Which of 8 crystals that contain tin has a band gap of 1.5 eV, within 0.1 eV? The band gap is calculated with revPBE in SIESTA 5.4.2, one candidate at a time. Structures had been relaxed with PBE before these calculations. Known mean atomic mass of the candidates:

```
candidate,structure,mean atomic mass (u)
Ni2CuSn,P3m1,74.91
Ba2TiSnO6,Pmm2,53.72
Cr2FeSnC,P4/mmm,58.11
Si4Ge5Sn,Imm2,59.42
Ba2TiSnO6,P4/mmm,53.72
Nb6GaSn,Pm-3,93.23
CuAuSn8,C222,121.02
Zr2PtSnS8,C2/c,62.73
```

For crystals that contain tin, earlier results link a higher mean atomic mass to a smaller band gap in most cases, which helps pick the next candidate.

Starting with Si4Ge5Sn gives 0.5 eV.

The last result is too low. A lower mean atomic mass points to Ba2TiSnO6 (Pmm2) (53.72 u), which gives 1.5 eV.

This crystal meets the target of 1.5 eV, and the search ends after two runs.